**Screening of crystals that contain zinc for a target minimum direct gap**

The task was to find which of 10 crystals that contain zinc had a minimum direct gap of 1.41 eV, within 0.10 eV. The minimum direct gap was calculated with LDA in GPAW for one candidate at a time. The atomic positions and cell shapes came from an earlier relaxation with r2SCAN.

For all candidates, the mean atomic mass was already available, as shown in the table.

\begin{tabular}{lrr}
\hline
candidate & structure & mean atomic mass (u) \\
\hline
KZnP & P6\_3/mmc & 45.15 \\
Mg3ZnO4 & Cmmm & 25.29 \\
Zn2SeS & R3m & 60.45 \\
K6ZnSe4 & P6\_3mc & 55.99 \\
K6ZnTe4 & P6\_3mc & 73.67 \\
K6ZnS4 & P6\_3mc & 38.93 \\
Zn2SiSnO6 & P2\_1/c & 37.35 \\
ZnAl4CdO8 & F-43m & 29.55 \\
Zn3CdTe4 & Pmm2 & 102.37 \\
ZnS & P3m1 & 48.72 \\
\hline
\end{tabular}

For crystals that contain zinc, earlier results had shown that a higher mean atomic mass mostly went with a smaller minimum direct gap. The next candidate was chosen with this in mind.

The first calculation was for K6ZnS4, and the result was 1.80 eV. The value was too high. The next candidate therefore had a higher mean atomic mass: ZnS, with 48.72 u, which gave 1.95 eV. The result for ZnS did not follow the rule of thumb and moved away from the target. Other factors besides the mean atomic mass must have played a part, and the search went on. Since the result was above the target, I moved to a higher mean atomic mass and took Zn2SeS (60.45 u). This gave 1.25 eV. From a straight line through the last two results, the target corresponded to a mean atomic mass of about 57.77 u. Among the candidates left, K6ZnSe4 was nearest at 55.99 u. Its result was 1.50 eV. This was the crystal that was being looked for, so the search ended.